# Finding a crystal with a set formation energy among crystals of three elements

Among 12 crystals of three elements, one with a formation energy of -0.965 eV/atom is sought. The tolerance is 0.100 eV/atom. Calculations use LDA in Quantum ESPRESSO 7.5 and cover one candidate per run.

Input data: the volume per atom of each candidate, from earlier calculations.

```
candidate              volume per atom (Å³)
ZnGa2Se4 (I-4)                        22.60
HfMoP2 (P-3m1)                        15.32
TiNiGe (half-Heusler)                 14.16
TiNbN2 (P4/mmm)                        9.76
CdCuF4 (P4/mmm)                       11.09
SrAl2H2 (P-3m1)                       15.38
Ba3ZnCd2 (P-3m1)                      32.77
Li2HfO3 (C2/m)                        10.15
Hf2TiC3 (P-3m1)                       11.25
TiInAu2 (Heusler)                     17.12
MgTiO3 (R-3)                           9.91
MnFeNi6 (P4/mmm)                      10.33
```

Guide for the search: earlier results for crystals of three elements. In these, the formation energy is mostly higher where the volume per atom is larger.

1. The first candidate is SrAl2H2. Its formation energy comes out as -0.427 eV/atom.
2. The last result is too high. A crystal with a smaller volume per atom is next. This is CdCuF4, with a volume per atom of 11.09 Å³. It gives -1.822 eV/atom.
3. The target should lie near a volume per atom of 13.73 Å³, by a straight line through the last two results. TiNiGe has 14.16 Å³, the nearest value left. The calculation gives -0.776 eV/atom.
4. Too high. The next pick is Hf2TiC3, whose volume per atom is smaller, at 11.25 Å³. It gives -0.958 eV/atom.

The condition is fulfilled by this crystal. No further candidates are examined.